# A target longitudinal speed of sound among crystals of three elements

This part of the data set looks for a crystal among 10 crystals of three elements whose longitudinal speed of sound is 2.6 km/s, to within 0.2 km/s. Candidates are calculated one after the other with PBEsol in VASP 6.6.1.

Earlier calculations give the volume per atom of each candidate, and these values are listed in the following table.

| candidate | structure | volume per atom (Å³) |
|---|---|---|
| BaTiF6 | R-3m | 14.07 |
| TiZnIr2 | P4/mmm | 13.90 |
| Cd2TeSe | P3m1 | 31.17 |
| SrCd2Bi2 | P-3m1 | 31.59 |
| Ge4Te3S | R3m | 25.20 |
| MgZrN2 | R-3m | 11.31 |
| MgRh2O4 | spinel | 11.06 |
| Si2GeSn | P-4m2 | 24.00 |
| Al4PN3 | P-43m | 12.62 |
| TiGa3N4 | Pm-3m | 9.62 |

In earlier results for crystals of three elements, a lower longitudinal speed of sound mostly appears together with a larger volume per atom, and the search used this relation to decide which candidates to calculate.

The search begins with MgZrN2, and the calculation gives 8.3 km/s. That result is too high, so the next candidate is a crystal with a larger volume per atom: SrCd2Bi2, whose volume per atom is 31.59 Å³. It gives 2.6 km/s. This crystal is therefore the one the search was looking for, found after two runs.